The aim was to find the pressure for which the Fermi velocity of Pd (fcc) equals 3.051 ×10⁵ m/s to within 0.007 ×10⁵ m/s. To this end, revPBE calculations were run with PySCF 2.15.1. All structures had been relaxed previously, using PBEsol. The accessible settings are restricted to 0, 2.5, 5 and 7.5 GPa, and no runs are possible at any other value.

A first calculation was made at 5 GPa, yielding 3.012 ×10⁵ m/s.
With the value below the target and only one run available, a second point was required. At 7.5 GPa, 3.054 ×10⁵ m/s was obtained.
The tolerance is met, and the search is concluded with two runs in total.
An exact value of 3.051 ×10⁵ m/s would, by interpolation between the runs, correspond to about 7.32 GPa.